Among 11 crystals that contain gallium, one is wanted with a band gap of 2.845 eV, give or take 0.100 eV. The band gap comes from PBEsol calculations in CP2K 2026.2, run for one candidate at a time. All calculations start from structures that had already been relaxed with r2SCAN. For every candidate, the mean atomic mass is known in advance. Here it is:

```
candidate      structure  mean atomic mass (u)
GaI3O9              P6_3                    46
Al2Ga2SnO8          C2/m                    34
ScTaGa2Ag2        Pmc2_1                    97
Nb3Ga2W3             R32                   121
Ga2O3           P6_3/mmc                    37
GaInAs2            P-4m2                    84
Ga2O3               Pbcn                    37
GaAs         zinc blende                    72
GaInO3              C2/m                    47
Ga4In2Sb3N3           Cm                    76
V4GaSe8            F-43m                    70
```

The choice here is guided by earlier results for crystals that contain gallium, where a higher mean atomic mass has mostly come with a smaller band gap.

Starting with Ga2O3 (P6_3/mmc), the calculation gives 2.053 eV.

To bring the value up, a crystal with a lower mean atomic mass is needed. Al2Ga2SnO8, with a mean atomic mass of 34 u, gives 2.840 eV.

The result falls within the tolerance, so this crystal is the answer and no more candidates need checking.